We look for the share of Hf replaced by Zr at which Hf3Sn3N8 (R-3m) has a lattice parameter c of 15.5689 Å (to within 0.0040 Å), using PBEsol in VASP. Runs can be performed at 0, 33.3, 66.7 and 100 %, but not at any intermediate setting.

The first calculation, at 33.3 %, yields 15.5933 Å.
This is too high, and one run does not show which way to go, so we try 0 %, which gives 15.5716 Å.
This matches the target of 15.5689 Å within the tolerance, so the search ends.